## Adjusting biaxial strain in the (001) plane to reach a target mean nearest-neighbour distance for AlGa4As5 (I-4)

Question: at which biaxial strain in the (001) plane does the mean nearest-neighbour distance of AlGa4As5 (I-4) reach 2.4413 Å, within 0.0010 Å? Answered with PBEsol calculations in GPAW. Only the settings -2.4, -1.6, -0.8 and 0 % are open for runs.

At 0 % the calculation gives 2.4617 Å. The value so far is too high. Since stretching a crystal usually moves its atoms apart, the next setting is -0.8 %, which gives 2.4548 Å. Drawing a straight line through the last two results gives about -2.37 %. -2.4 % is the nearest setting and yields 2.4413 Å. This meets the target within the tolerance, and no further runs are needed.